Which of 13 crystals that contain nitrogen has a Young's modulus of 398 GPa, within 10 GPa? The Young's modulus is calculated for one candidate at a time, with PET-OMAD-S+D3(BJ) in UPET.

The following table shows the formation energy for each candidate, taken from earlier calculations.

| candidate | formation energy (eV/atom) |
|---|---|
| Ge5SnN8 (Pm) | -0.168 |
| Zn2IN (P3m1) | -0.099 |
| Si3Ge3N8 (R-3m) | -0.818 |
| Sc5AlN6 (C2/m) | -2.063 |
| YSc2AlN4 (Cmmm) | -1.871 |
| Hf3Si3N8 (C2) | -1.404 |
| YSc2AlN4 (Cmme) | -1.787 |
| YSc4InN6 (Cm) | -1.769 |
| Ti3Si3N8 (P-6) | -1.295 |
| Sc3Ga2N5 (C2/m) | -1.420 |
| Sc2AlInN4 (P3m1) | -1.257 |
| Zn4SiGeSn2N8 (P1) | -0.414 |
| Y2Al3In3N8 (R-3m) | -0.884 |

In crystals that contain nitrogen, the formation energy and the Young's modulus mostly move in opposite directions, as earlier results show. Those with a higher formation energy thus tend to have a lower Young's modulus. This guided the search.

1. First, Ti3Si3N8 is tried. It gives a Young's modulus of 131 GPa.
2. This lies below the target. A lower formation energy is needed. Sc5AlN6 has -2.063 eV/atom and gives 404 GPa.

The crystal meets the condition. The search took two runs.